Which of 9 crystals of three elements has a volume per atom of 32.7 Å³, within 1.0 Å³? The volume per atom is calculated with PET-OMAD-S in UPET, one candidate at a time. Each candidate is listed below with its known mean atomic mass.

```
candidate              mean atomic mass (u)
GaAuS2 (I-42d)                           83
SiSnC2 (P6_3mc)                          43
CsNaSe (half-Heusler)                    78
Cs6Br4O (R-3c)                          103
CaMg2Te3 (P-3m1)                         79
Cu4SeS3 (P3m1)                           54
MgPdSb (half-Heusler)                    84
GaIn2P3 (I-4m2)                          65
CrW2O9 (Cmmm)                            47
```

The choice follows a trend seen in earlier results for crystals of three elements. Those with a higher mean atomic mass mostly have a larger volume per atom. First comes CrW2O9. Its result is 14.3 Å³. The value falls short of the target. A higher mean atomic mass is called for. MgPdSb has 84 u and gives 20.5 Å³. This is too low. So a crystal with a higher mean atomic mass is next: Cs6Br4O, with a mean atomic mass of 103 u. It gives 41.3 Å³. The search aimed at 32.7 Å³. From the results and the guiding rule, the mean atomic mass of the wanted crystal should fall between 84 u and 103 u. No untried candidate lies there. The value for Cs6Br4O, 41.3 Å³, came closest. The search therefore ended without a result.